## Selection of crystals that contain cadmium by formation energy

The search looked for a formation energy of -0.61 eV/atom, within 0.02 eV/atom, among 9 crystals that contain cadmium. Each candidate was calculated in turn in VASP at the PBEsol level. Below, each candidate is listed with its volume per atom, taken from earlier calculations.

| candidate | structure | volume per atom (Å³) |
|---|---|---|
| ScInCd3O6 | R3m | 14.7 |
| MgCd4Se5 | I-4m2 | 27.8 |
| Zn2CdSe3 | I-4m2 | 24.3 |
| Ga2CdSnSb4 | Cm | 31.4 |
| ZnCd2HgSe3S | Pm | 26.0 |
| Zn3Cd2S5 | R3m | 21.4 |
| Cd2HgSeS2 | I-4m2 | 26.2 |
| Cd3TeSe2 | I-4m2 | 30.2 |
| CdSn3O4 | Pm-3m | 15.2 |

The choice of candidates followed earlier results for crystals that contain cadmium, in which a larger volume per atom mostly came with a higher formation energy. First, Ga2CdSnSb4 was taken, giving a formation energy of -0.03 eV/atom. Too high. The search moved to a smaller volume per atom and chose Zn2CdSe3, at 24.3 Å³, which gave -0.62 eV/atom. This was the crystal sought, and the search ended after two runs.